Using SCAN in VASP 6.6.1, we calculate the ionisation energy of 9 films that contain sodium one after the other until one of them comes within 0.20 eV of 4.41 eV. We took the structures as relaxed with r2SCAN and did not relax them again.

We start from results that are already available. Earlier calculations give the following values of band gap for the candidates.

<table>
<tr><th>candidate</th><th>crystal structure</th><th>film</th><th>band gap (eV)</th></tr>
<tr><td>NaLaTe2(10-10)</td><td>R-3m</td><td>7.9 Å</td><td>1.903</td></tr>
<tr><td>NaAgCl2(001)</td><td>–</td><td>11 Å, Na at the surface</td><td>2.260</td></tr>
<tr><td>Na2PtC2(11-20)</td><td>P-3m1</td><td>4.5 Å</td><td>0.942</td></tr>
<tr><td>NaReO4(001)</td><td>I4_1/a</td><td>8.7 Å</td><td>3.863</td></tr>
<tr><td>NaIO4(001)</td><td>I4_1/a</td><td>5.9 Å</td><td>2.945</td></tr>
<tr><td>NaBeAs(11-20)</td><td>P6_3/mmc</td><td>5.7 Å</td><td>1.591</td></tr>
<tr><td>NaSbO2(001)</td><td>C2/c</td><td>8.7 Å</td><td>2.156</td></tr>
<tr><td>NaLaO2(11-20)</td><td>R-3m</td><td>7.2 Å</td><td>2.893</td></tr>
<tr><td>Na3Sb(0001)</td><td>P6_3/mmc</td><td>19.1 Å</td><td>0.941</td></tr>
</table>

To choose among the candidates, we relied on a trend seen in earlier results for films that contain sodium: a larger band gap mostly comes with a higher ionisation energy.

We start with NaReO4(001), which gives 8.45 eV. Too high, so we move to a smaller band gap. The candidate NaLaTe2(10-10) has 1.903 eV and gives 5.47 eV. A straight-line estimate through the latest two results gives a band gap of about 1.206 eV. Of the candidates not yet calculated, Na2PtC2(11-20) lies nearest, at 0.942 eV, and yields 2.95 eV. The next candidate is chosen with a straight line through the last two results, which meets the target at a band gap of about 1.499 eV. This is closest to NaBeAs(11-20) (1.591 eV), which gives 4.66 eV. It is worth recording how this search ended. The runs completed so far, read alongside the search rule, indicate that the crystal we are looking for should have a band gap between 0.942 eV and 1.591 eV. None of the remaining candidates lies in that window, so the search closes without a result. Of the crystals computed, NaBeAs(11-20) came closest, with 4.66 eV.